Target: a Poisson's ratio of 0.148 for BN (zinc blende), within 0.001. The setting to vary is the pressure. All runs use PBEsol in VASP 6.6.1. Only 0, 5, 10 and 20 GPa can be used. Other settings are not available for runs.

A first calculation at 0 GPa gives 0.123. The first run used the setting at one end of the range. Its value was too low. Only settings on one side remain. The next run uses 5 GPa. It gives 0.130. A linear estimate from the last two runs points to about 17.9 GPa. The closest setting that can be used is 20 GPa. The result there is 0.148. The target is met. The search ends here, after three runs.

Below is the full list of runs. The rows follow the order of the calculations.

<table>
<tr><th>pressure (GPa)</th><th>Poisson's ratio</th></tr>
<tr><td>0</td><td>0.123</td></tr>
<tr><td>5</td><td>0.130</td></tr>
<tr><td>20</td><td>0.148</td></tr>
</table>